The aim is to find the biaxial strain in the (100) plane at which the band gap of GeSnSe2 (Cmc2_1) reaches 0.39 eV, within 0.01 eV. Calculations with HSE06@PBE in GPAW 26.7.0 answer this. Before these calculations, all structures were relaxed with rev-vdW-DF2. The available runs cover the settings 0, +0.8, +1.6 and +2.4 %. No other setting can be run.

The search begins at 0 %, which gives 0.36 eV.

The first run was made at an extreme setting. Its result was too low. This left only the settings on one side as candidates. The next choice was +1.6 %, which gave 0.49 eV.

The target falls between the values obtained at 0 % and +1.6 %. A run at +0.8 %, which lies in between, gives 0.41 eV.

The target of 0.39 eV is not reached within the tolerance by any available setting. It lies between the results for 0 % and +0.8 %, which are neighbours in the range. The result for +0.8 % is nearer, at 0.41 eV. A linear estimate puts the target at about +0.48 %.